We look for the pressure that brings the mean nearest-neighbour distance of HfNiSn (half-Heusler) to 2.5497 Å, to within 0.0030 Å, calculating with PET-OMAD-S in UPET. Calculations were possible only at 0, 4, 8 and 12 GPa.

Starting with 0 GPa, we get 2.6165 Å. The value so far is too high. Since pressure usually brings the atoms closer together, the next setting should lie on the side that corrects this, so we try 4 GPa, which gives 2.5900 Å. Still short of the target after a step in the right direction, we move on to 12 GPa and get 2.5480 Å. With this result inside the tolerance, we can stop the search. If we interpolate between the runs, a value of exactly 2.5497 Å would lie near 11.68 GPa.